We want to find the biaxial strain in the (10-10) plane at which ZnCd2Te2Se (P3m1) has an in-plane stress of 1.13 GPa, give or take 0.10 GPa. The runs use PBEsol in GPAW. The choice is limited to -1.6, -0.8, +0.8 and +1.6 %. Runs at other settings are not possible.

At -0.8 %, the first calculation gives -0.60 GPa. The result so far is too low, and more stretching needs more tensile stress. On that basis the search continues with +1.6 %, which returns 1.12 GPa. The result lies within the tolerance, which completes the search after two runs.